For Ga2O3 (C2/m), we look for the biaxial strain in the (001) plane that gives a volume per atom of 10.751 Å³ (within 0.030 Å³). Calculations with r2SCAN in VASP will tell us. The available settings are 0, +1.2, +2.4 and +3.6 %. No values in between can be computed here.

We start at 0 %. The result is 10.593 Å³. We are too low at the moment. Recall that stretching a crystal usually gives it more volume. This points us to +1.2 %, which gives 10.761 Å³. That meets the tolerance. No further runs are needed. If we interpolate between runs, the exact value of 10.751 Å³ falls at about +1.13 %.